We search 10 films that contain oxygen for an electron affinity of 2.51 eV within 0.10 eV, computing one candidate at a time with LDA in CP2K. A separate PBEsol relaxation fixed the crystal structures before this step.

Previous calculations supply the band gap of all candidates, listed below.

| candidate | crystal structure | film | band gap (eV) |
|---|---|---|---|
| Zn3CdO4(11-20) | P3m1 | 4.9 Å | 1.3 |
| KLaTi2O6(100) | I-42m | 5.5 Å | 3.0 |
| Na3VO4(100) | I-42m | 10.0 Å | 2.5 |
| AlGaO3(0001) | R-3 | 8.8 Å | 3.7 |
| CaMgO4(001) | P2_1/c | 10.3 Å | 3.1 |
| ZnCdO2(11-20) | P3m1 | 10.1 Å | 0.6 |
| MgZn3O4(11-20) | R3m | 6.5 Å | 1.7 |
| Y2ScAlO6(11-20) | P-6m2 | 3.5 Å | 3.5 |
| PbGeO3(001) | C2/m | 6.7 Å | 1.8 |
| Ti2N2O(010) | Cmc2_1 | 6.0 Å | 2.1 |

The choice follows a trend from earlier results for films that contain oxygen. Where the band gap is larger, the electron affinity is mostly smaller.

ZnCdO2(11-20) comes first, with an electron affinity of 5.49 eV. Since the value exceeds the target, KLaTi2O6(100) comes next, with a larger band gap of 3.0 eV. It gives 2.28 eV. From a linear estimate, the target sits at a band gap of about 2.8 eV. Na3VO4(100), with 2.5 eV, is the nearest candidate left and gives 2.91 eV. The search ends here without a match. The results so far and the rule that guides the search place the band gap of the wanted crystal between 2.5 eV and 3.0 eV, but none of the untried candidates lies in that range. The closest result is that of KLaTi2O6(100), at 2.28 eV.